Screening barium-doped crystals for a target substitution energy

The question here is which of 16 barium-doped crystals has a substitution energy of 1.3 eV, within 0.2 eV, where the substitution energy is calculated with r2SCAN in the unnamed code one candidate at a time.

For each candidate, the change in volume per atom is known from earlier work, and the table below summarises it.

| candidate | crystal structure | defect | change in volume (%) |
|---|---|---|---|
| La2Mg17 | R-3m | Ba-doped, cell of 38 atoms | 1.7 |
| CeCo2Si2 | I4/mmm | Ba-doped, cell of 25 atoms | 3.5 |
| KMgP | Cmme | Ba-doped, −4.5% biaxial strain in the (110) plane, cell of 24 atoms | 0.3 |
| Sr4Sn2BiSbP4 | I4mm | Ba-doped, cell of 24 atoms | 1.5 |
| KPd2O3 | R-3m | Ba-doped, cell of 48 atoms | 0.5 |
| SrC2 | I4/mmm | Ba-doped, cell of 24 atoms | 2.7 |
| ThAu | Cmcm | Ba-doped, cell of 24 atoms | 2.3 |
| LaN3O6 | R3m | Ba-doped, cell of 50 atoms | 2.7 |
| YP | rock salt | Ba-doped, cell of 32 atoms | 2.8 |
| SrHfO3 | I4/mcm | Ba-doped, cell of 40 atoms | 0.8 |
| SrGa2Te4 | Cccm | Ba-doped, cell of 28 atoms | 1.7 |
| ThWB4 | Cmmm | Ba-doped, cell of 24 atoms | 2.1 |
| Sr2TiFeO6 | Fm-3m | Ba-doped, cell of 40 atoms | 1.0 |
| CaPdBN | P4/nmm | Ba-doped, cell of 64 atoms | 1.4 |
| KNbO3 | Amm2 | Ba-doped, cell of 30 atoms | −0.6 |
| SrTiO3 | I4/mcm | Ba-doped, cell of 40 atoms | 7.0 |

To pick candidates, we rely on what earlier results for barium-doped crystals show: those with a larger change in volume per atom mostly also have a higher substitution energy.

The search begins with Ba-doped KNbO3, at −2.1 eV. Because the result is too low, we choose Ba-doped CaPdBN next, whose change in volume per atom of 1.4 % is larger. Its value is 1.2 eV. That matches the target of 1.3 eV closely enough, and this crystal is the one the search was after.